Out of 11 crystals of space group I4mm we seek one whose formation energy is -3.0803 eV/atom to within 0.1000 eV/atom, computing the formation energy for one candidate at a time with r2SCAN in VASP.

The mean nearest-neighbour distance of each candidate is known from earlier calculations and is listed in the table below.

```
candidate	mean nearest-neighbour distance (Å)
Ca3HfTiO7	2.0713
AlGaInAs3	2.5321
Sc3AlGaN5	2.1273
Mg2ZrTiO6	1.9185
LaMgAlO4	1.8755
ZrHfNbN3	2.2039
WSiC	2.1479
LaYMgO4	2.0722
Zr3HfSi4S4	2.6057
CoCuPt	2.5576
W3MoO12	1.8195
```

A guide for the search comes from earlier results for crystals of space group I4mm. Within this group, a larger mean nearest-neighbour distance mostly goes with a higher formation energy.

The first run is for Zr3HfSi4S4 and gives -1.3448 eV/atom. The value is too high. We move to a smaller mean nearest-neighbour distance and take ZrHfNbN3 (2.2039 Å), which gives -1.7354 eV/atom. The result lies above the target, which points to a smaller mean nearest-neighbour distance. The next candidate is Mg2ZrTiO6, with 1.9185 Å, and it gives -3.0463 eV/atom. This crystal is the one that was looked for, so the search ends here.